### Finding the biaxial strain in the (100) plane that gives ThPt2Si2 (I4/mmm) a set density

At which biaxial strain in the (100) plane does the density of ThPt2Si2 (I4/mmm) reach 12.54 g/cm³, within 0.02 g/cm³? r2SCAN calculations in the unnamed code answer this. Only -3.6, -2.4, -1.2 and 0 % are available as settings for the runs.

The first run, at -1.2 %, gives 12.70 g/cm³. So far the result is too high, and stretching a crystal usually lowers its density. The search therefore moves to 0 % and obtains 12.55 g/cm³. The result is close enough to 12.54 g/cm³, and the search ends here.